This section determines the pressure that brings the volume per atom of HfSnO4 (P-4m2) to 11.12 Å³, to within 0.03 Å³, using PET-MAD-S 1.6 as implemented in UPET. Calculations are available only at the settings 0, 3, 6, 9 and 12 GPa.

Starting at 0 GPa, the calculation produces 11.33 Å³.
At this stage the value was too high. It is known that pressure lowers the volume per atom. The search therefore turned to 6 GPa, and the result was 10.96 Å³.
From the last two runs, a linear estimate puts the target at roughly 3.4 GPa. At 3 GPa, the nearest setting available, the result is 11.14 Å³.
This is close enough to the target of 11.12 Å³, and the search stops.